The question here is at which strain along [001] under uniaxial stress the volume per atom of TaW2 (Fmmm) reaches 16.31 Å³, within 0.01 Å³, and we answer it with PBEsol calculations in VASP 6.6.1. Runs are only possible at the following settings: -2.4, -1.2, 0, +1.2 and +2.4 %.

At 0 %, the first calculation yields 16.24 Å³.

Our current value is too low. Physics points the way here: stretching a crystal usually gives it more volume. Following that, we moved to +2.4 % and obtained 16.38 Å³.

A linear estimate based on the last two runs suggests about +1.2 %, so the next run is at +1.2 %, which comes out at 16.31 Å³.

This lies within the tolerance of the target, so the search ends here, after three runs.